**Tuning the lattice parameter c of Mg3TeSeS (P3m1) by pressure**

At which pressure does the lattice parameter c of Mg3TeSeS (P3m1) reach 10.509 Å, within 0.007 Å? Calculations with PBE in VASP 6.6.1 answer this. Values are available at 0, 0.5, 1 and 2 GPa. Other settings have no entries.

The search begins at 0 GPa, with a result of 10.548 Å. The value so far is too high. Since pressure usually shortens the lattice parameters, the next run uses 1 GPa. It gives 10.475 Å.

Drawing a straight line through the last two results puts the target near 0.53 GPa. The closest setting we can use is 0.5 GPa. The result is 10.510 Å. This is within the tolerance. The search ends here.